Using the unnamed code and PBE+D3(BJ), we search for the pressure at which SnO (P4/nmm) reaches a volume per atom of 16.57 Å³ within 0.30 Å³. Calculations are available only at the following settings: 0, 0.3, 0.7 and 5 GPa.

A first calculation at 0.7 GPa returns 17.18 Å³.

The value so far is too high. Because pressure lowers the volume per atom, the next setting should lie on the side this indicates, so we try 5 GPa. It gives 15.76 Å³.

Since 0.7 GPa and 5 GPa are neighbours and their results straddle 16.57 Å³ without either falling within the tolerance, no available setting fits. The best we can do is 0.7 GPa, at 17.18 Å³. Drawing a straight line between the two results, the target is reached at about 2.55 GPa.